# Searching crystals that contain carbon for a target minimum direct gap

Among 8 crystals that contain carbon, the crystal with a minimum direct gap of 0.471 eV, within 0.090 eV, was searched for by calculating candidates individually with rev-vdW-DF2 in VASP 6.6.1. The volume per atom of each candidate, as obtained in earlier calculations, appears in the table below.

\begin{tabular}{lr}
\hline
candidate & volume per atom (Å³) \\
\hline
SnPbSeC (R3m) & 25.89 \\
Cu2C2SN2O (Pm) & 15.66 \\
SnC (zinc blende) & 16.28 \\
B2SeC (R3m) & 11.23 \\
MgGeCS (Pmm2) & 16.92 \\
FeC5O5 (C2/c) & 15.14 \\
ZrSiC2 (P6\_3mc) & 13.32 \\
B2CO (P3m1) & 7.46 \\
\hline
\end{tabular}

Earlier data for crystals that contain carbon suggest that the volume per atom and the minimum direct gap vary in opposite directions: where the volume per atom is larger, the minimum direct gap is mostly smaller. The choice of candidates followed this pattern.

FeC5O5 was calculated first, with a minimum direct gap of 3.496 eV. To lower the value, a candidate with a larger volume per atom was selected. SnPbSeC, with 25.89 Å³, gave 0.480 eV. As the value lies within the tolerance, this is the crystal sought, found after two runs.